**Sc2Se3 (Pnma): adjusting the biaxial strain in the (100) plane to match a given band gap**

The task: find the biaxial strain in the (100) plane at which Sc2Se3 (Pnma) has a band gap of 0.332 eV, give or take 0.006 eV. Each trial is a BLYP calculation run in SIESTA. The atomic positions and cell shapes were taken from a relaxation with r2SCAN. The available settings are limited to -2, -1, 0, +1 and +2 %.

As a starting point we take −1 %, which gives 0.318 eV.

We are below the target and need a second point to find the direction. At +1 %, the result is 0.375 eV.

With the target between the values at −1 % and +1 %, we choose 0 % next. This gives 0.350 eV.

No setting meets the target. The neighbouring settings −1 % and 0 % give results on either side of 0.332 eV, yet both miss the tolerance. Of the two, −1 % comes closest with 0.318 eV. Drawing a straight line between them, we would expect the target at about −0.6 %.